A target maximum zone-centre phonon frequency without LO shift among crystals of space group P-4m2

Which of 11 crystals of space group P-4m2 has a maximum zone-centre phonon frequency without LO shift of 351.04 cm⁻¹, to within 20.00 cm⁻¹? The maximum zone-centre phonon frequency without LO shift is calculated with PBEsol in ABINIT 10.8.3, one candidate at a time. Each candidate has a known volume per atom from earlier calculations. They are as follows.

```
candidate  volume per atom (Å³)
Cd2SeS                     26.4
ScInN2                     14.8
InBN2                       9.9
Ga3InSb4                   30.1
YGaN2                      14.5
Ga2SbAs                    25.6
YGaAs2                     27.7
Hg2SeS                     27.2
InCuSe2                    24.1
Si5Sn3                     25.0
CdZnS2                     21.8
```

For crystals of space group P-4m2, earlier results link a larger volume per atom with a lower maximum zone-centre phonon frequency without LO shift in most cases. That trend steers the choice of candidate. The first candidate is ScInN2, with a maximum zone-centre phonon frequency without LO shift of 588.87 cm⁻¹. Above the target, so the search moves to a larger volume per atom. InCuSe2, with 24.1 Å³, gives 208.90 cm⁻¹. Joining the last two points with a straight line gives a volume per atom near 20.6 Å³. CdZnS2, with 21.8 Å³, is nearest among the rest and gives 305.30 cm⁻¹. The search ended without a match. The results so far and the rule guiding the search put the volume per atom of the wanted crystal between 14.8 Å³ and 21.8 Å³. No untried candidate falls in that range. The closest result was that of CdZnS2, at 305.30 cm⁻¹.